## Strain along [0001] under uniaxial stress and the maximum zone-centre phonon frequency without LO shift of GaInO3 (R3c)

The task is to find the strain along [0001] under uniaxial stress that brings the maximum zone-centre phonon frequency without LO shift of GaInO3 (R3c) to 612 cm⁻¹. A deviation of up to 1 cm⁻¹ is accepted. We use PBEsol in the unnamed plane-wave code. Only the settings 0, +1.5, +3 and +4.5 % are available for runs.

The search begins at 0 %, with a result of 632 cm⁻¹. The search started from an extreme setting. That run gave a value that was too high. All remaining settings therefore lie on one side. The next choice was +3 %, which gave 618 cm⁻¹. A linear estimate from the last two runs points to about +4.3 %. We run the closest setting, +4.5 %, and get 612 cm⁻¹. This is within the tolerance, and the search ends.